# Setting the strain normal to the plane of ZrHfAl2Ni2 (Amm2) by biaxial strain in the (001) plane

The goal is the biaxial strain in the (001) plane at which ZrHfAl2Ni2 (Amm2) has a strain normal to the plane of 0.937 %, to within 0.200 %. Each run uses PET-OMat-S in UPET. Calculations can be done for -2, -1, +1 and +2 % and for no other setting.

At +1 %, the result is -0.876 %. The result is too low, and a crystal that is stretched in a plane usually gets thinner across it. So -1 % is the next setting. It yields 0.895 %. That is within the tolerance, so no further run is needed. Total: two runs.